Control of band gap in CaC2 (I4/mmm) by biaxial strain in the (110) plane

At which biaxial strain in the (110) plane does the band gap of CaC2 (I4/mmm) reach 0.755 eV, within 0.010 eV? This is answered by calculations with PBEsol in SIESTA. The setting can take only the values -3.6, -2.4, -1.2 and 0 %, and each run uses one of these.

Starting at 0 %, the calculation gives 0.951 eV.

An extreme setting was used first, and the value it produced is above the target. Because no setting lies further out, the search proceeds inward to -1.2 %, which gives 0.897 eV.

A linear estimate gives about -4.4 %. The next run uses the nearest available setting, -3.6 %, and yields 0.754 eV.

The result lies within the tolerance of the target value, and the search stops after three runs.